For Cu10Hg2Sb4S13 (I-42m), the in-plane stress depends on biaxial strain in the (001) plane. The aim is a value of −0.640 GPa, within 0.100 GPa. The calculations are done with SevenNet-l3i5+D3(BJ) in SevenNet. The settings at which a calculation may be performed are restricted to -2, -1, +1 and +2 %.

At +2 %, the first run yields 1.145 GPa. So far the result was too high. It is known that more stretching needs more tensile stress. That pointed to −1 % as the next setting. The run gave −0.584 GPa. This is within the tolerance. The search ends here.